**Search among crystals that contain indium for a specified maximum atomic spin moment**

Among 11 crystals that contain indium, the one with a maximum atomic spin moment of 5.63 μB, within 0.30 μB, was sought. The maximum atomic spin moment was calculated for one candidate at a time at the LDA level with FLEUR. Prior to these calculations, all structures were relaxed at the PBEsol level.

Below, the density of states near the Fermi level known from earlier calculations is tabulated for each of the candidates.

| candidate | structure | DOS within 0.2 eV of the Fermi level (states/eV per atom) |
|---|---|---|
| InCuSn2O6 | Pmm2 | 0.246 |
| GdIn5Rh | P4/mmm | 0.446 |
| Ti3Mn3InBi | Amm2 | 0.945 |
| Ti3Mn3InAs | Amm2 | 0.997 |
| CeIn3Hg2Rh | P-4m2 | 1.182 |
| GdScIn | P6_3/mmc | 1.487 |
| CrInFeCu | P4mm | 1.158 |
| InCoAu2 | P3m1 | 0.929 |
| In2CoCu | P4/mmm | 0.505 |
| TbInAu2 | Heusler | 2.470 |
| SmInRh2Bi | I4mm | 2.588 |

Earlier results for crystals that contain indium show that those with a higher density of states near the Fermi level mostly have a larger maximum atomic spin moment. This trend was used to guide the choice of candidates. The first candidate was CrInFeCu, for which a maximum atomic spin moment of 2.27 μB was obtained. The value being below the target, the next candidate was TbInAu2, which has a higher density of states near the Fermi level (2.470 states/eV per atom). It gave 5.84 μB. This crystal matches the target of 5.63 μB within the tolerance and was accordingly taken as the result of the search.